### Which share of K replaced by Na brings the mean nearest-neighbour distance of K3CoF6 (Fm-3m) to a set value?

For K3CoF6 (Fm-3m), find the share of K replaced by Na that gives a mean nearest-neighbour distance of 2.2088 Å, to within 0.0030 Å. You compute each setting with PBEsol in GPAW. You can run the calculation only at 0, 33.3, 66.7 and 100 %.

You start at 33.3 % and obtain 2.1995 Å. This lies too low. To learn which way the value moves, a second run at 100 % follows, giving 2.1251 Å. Since the result moved away from the target, you go the other way to 0 %. The result is 2.2074 Å. The value is within the tolerance, and the search ends after three runs.